Search for a target longitudinal speed of sound among crystals of space group Pm

Which of 14 crystals of space group Pm has a longitudinal speed of sound of 2.804 km/s, within 0.200 km/s? The longitudinal speed of sound is calculated with PET-OMat-S in UPET, one candidate at a time. Known values of the mean atomic mass for all candidates are given below.

| candidate | mean atomic mass (u) |
|---|---|
| Al2BAsN4 | 24.47 |
| HfTi2MoSi4 | 60.31 |
| NiPdSiGe | 66.46 |
| Co2Pd2Si3Ge | 60.95 |
| Y2Sc3In3N8 | 48.07 |
| TaNb3P2N2 | 68.70 |
| Pd4Ge2SnPb | 112.11 |
| Hg2Pb2Se3S | 135.57 |
| Al2Ga2Sb2AsP | 67.85 |
| AlGa5SbAs5 | 72.66 |
| Cd3Pt3SnSb | 145.37 |
| Si7Pb | 50.47 |
| NiPd2PtSi4 | 72.37 |
| Nb2Mo2Se5S | 80.46 |

The choice among crystals of space group Pm is guided by earlier results. Within crystals of space group Pm, a higher mean atomic mass mostly comes with a lower longitudinal speed of sound. The search starts with Co2Pd2Si3Ge, which gives 5.877 km/s. Too high, so the search moves to a higher mean atomic mass. Pd4Ge2SnPb, with 112.11 u, gives 3.852 km/s. By a straight line through the two latest results, the target lies near a mean atomic mass of 138.59 u. The nearest remaining candidate is Hg2Pb2Se3S, with 135.57 u, which gives 2.680 km/s. The crystal matches the target of 2.804 km/s. The search ends after three runs.